### Screening crystals of three elements for a chosen minimum direct gap

Of 15 crystals of three elements, one was sought with a minimum direct gap of 4.074 eV, within 0.300 eV. The minimum direct gap was calculated candidate by candidate, using GLLB-SC in GPAW. Before these runs, the structures had been relaxed using PBEsol.

The table gives the known mean atomic mass of every candidate.

```
candidate	structure	mean atomic mass (u)
KTaO3	cubic perovskite	54
Al3Ga5N8	P1	34
Si3GeO8	C2	24
Al2Si2O7	C2/c	20
ZnIn2Se4	I-4	87
MgZnO2	P4/mmm	30
GaInN2	C2/m	53
MgSiP2	Pna2_1	29
LiAgCl2	R-3m	46
Ti3GeO8	P-4m2	29
HfTi3O8	C2/m	38
Al2InP3	Imm2	44
CaWO4	I4_1/a	48
NaBiO3	R-3	56
ZnGa2Te4	I-4	102
```

Previous results for crystals of three elements had shown that the minimum direct gap was mostly smaller where the mean atomic mass was higher. This was used to pick candidates.

First candidate: MgZnO2. Its minimum direct gap came out as 4.402 eV. Since the value was too high, the next candidate needed a higher mean atomic mass. Al3Ga5N8, at 34 u, was run and gave 4.304 eV. That matched the target of 4.074 eV within the tolerance, and the search among crystals stopped here.